At what pressure does the density of NiSi (Pnma) reach 6.265 g/cm³ within 0.030 g/cm³? Runs with PET-OMAD-S in UPET settle this. Calculations are available only at 0, 5, 10, 15 and 20 GPa, so the answer must be chosen from these settings.

The search begins at 0 GPa with a value of 6.093 g/cm³. It is known that pressure raises the density. The present value is too low, so the search moves to 10 GPa and obtains 6.438 g/cm³. From a linear estimate based on the last two runs, the target should lie near 5.0 GPa. The run at 5 GPa, the nearest available setting, gives 6.265 g/cm³. This agrees with the target of 6.265 g/cm³ within the tolerance, so the search ends after three runs.